Among 9 crystals of space group R3 that contain oxygen, the task is to identify a crystal whose bulk modulus equals 161.92 GPa within 4.00 GPa. Each candidate in turn is calculated with MACE-MPA-0 in MACE.

For each candidate, the volume per atom is already known from earlier calculations. These values are listed below.

```
candidate,volume per atom (Å³)
ScTi2FeO6,11.101
Al3BiO6,10.316
NiPbBi2O6,14.226
ScGaIn6O12,12.653
CsKSnH6O6,12.563
Li2BiAsO6,11.426
MgTiZnSnO6,11.343
CaMgSiCO6,12.012
NaLi3Nb2Sb2O12,11.265
```

Earlier results suggest a useful rule for crystals of space group R3 that contain oxygen: where the volume per atom is larger, the bulk modulus is mostly lower. The search followed this rule in choosing candidates.

1. As a starting point, ScGaIn6O12 is calculated, giving a bulk modulus of 155.82 GPa.
2. With the result too low, CsKSnH6O6 is chosen next for its smaller volume per atom of 12.563 Å³. It gives 24.80 GPa.
3. The calculation for CsKSnH6O6 departs from the expected trend and moves away from the target. This indicates that other factors besides the volume per atom play a part. The search continues with the remaining candidates. Since the result lies below the target, the next candidate should have a smaller volume per atom. This is Al3BiO6, with 10.316 Å³, and its calculation gives 170.88 GPa.
4. With the result too high, ScTi2FeO6 is chosen next for its larger volume per atom of 11.101 Å³. It gives 161.53 GPa.

Since this lies within the tolerance, the crystal in question is the one sought, and the search stops after four runs.